Screening crystals that contain vanadium by density

Question: which of 14 crystals that contain vanadium has a density of 4.52 g/cm³, within 0.20 g/cm³? The density is calculated one candidate at a time with PBE in VASP 6.6.1. Known mean atomic mass of each candidate:

```
candidate   structure  mean atomic mass (u)
V4SeS7            R3m                 42.26
VCoNiRuSi8         Cm                 41.19
V2CdGeO6           R3                 38.29
HfVNiSi2        I-4m2                 68.86
BaSrTiVO6        Pmmm                 41.98
Ti8VAlC3N3       P3m1                 33.68
HfV3Si3Ge          Pm                 61.03
Sr2VMnO6       P4/mmm                 37.71
TiVO4            Cmmm                 27.13
V6AlP            Pm-3                 45.45
VCo2        CdI2 type                 56.27
VSi2BiS2         P4mm                 63.37
V2AsPO8          Amm2                 27.98
VGaO4           I-4m2                 30.78
```

In earlier results for crystals that contain vanadium, mean atomic mass and density mostly rise together: a higher mean atomic mass goes with a higher density. The next candidate is chosen on that basis.

First candidate: VCoNiRuSi8, density 4.86 g/cm³.

The result is too high. Moving to a lower mean atomic mass, Sr2VMnO6 at 37.71 u gives 5.45 g/cm³.

The rule of thumb fails for Sr2VMnO6: its result moved away from the target. So mean atomic mass is not the only factor. The search goes on. To bring the value down, V2AsPO8 is chosen for its lower mean atomic mass (27.98 u). Result: 4.02 g/cm³.

A linear estimate puts the target at a mean atomic mass of about 31.38 u. VGaO4 comes nearest with 30.78 u and yields 4.51 g/cm³.

This crystal matches the target within the tolerance, which ends the search after four runs.